The task: find the pressure at which Sn (diamond) has a density of 6.294 g/cm³, within 0.030 g/cm³. We use PBEsol in VASP 6.6.1 for each run. The calculations can be done at 0, 2, 4 and 6 GPa. No other settings are available.

Our first setting is 0 GPa. It gives 5.639 g/cm³.

The last value was too low. Since pressure raises the density, the right move is toward 2 GPa. The result there is 5.890 g/cm³.

From the last two runs, a linear estimate puts the target at about 5.2 GPa. We take 6 GPa, the closest available. It gives 6.297 g/cm³.

Good, that is within the tolerance. No more runs are needed.

Here are all the runs from above, in the order in which they were done.

<table>
<tr><th>pressure (GPa)</th><th>density (g/cm³)</th></tr>
<tr><td>0</td><td>5.639</td></tr>
<tr><td>2</td><td>5.890</td></tr>
<tr><td>6</td><td>6.297</td></tr>
</table>